Which pressure yields a minimum direct gap of 5.10 eV (within 0.01 eV) for SrZrAl2O6 (R32)? We answer with HSE06 calculations in VASP. We take the crystal structures from an earlier relaxation with PBE. The set of possible settings consists of 0, 3, 6 and 12 GPa and nothing in between.

The search begins at 6 GPa, which gives 5.08 eV.

The result lies below the target. To find the direction, we run at 12 GPa, which yields 5.14 eV. The search ends without a match. Settings 6 GPa and 12 GPa lie next to each other and enclose the target 5.10 eV, yet both miss the tolerance. We report 6 GPa as the closest, at 5.08 eV, and estimate by linear interpolation that the target corresponds to about 8.0 GPa.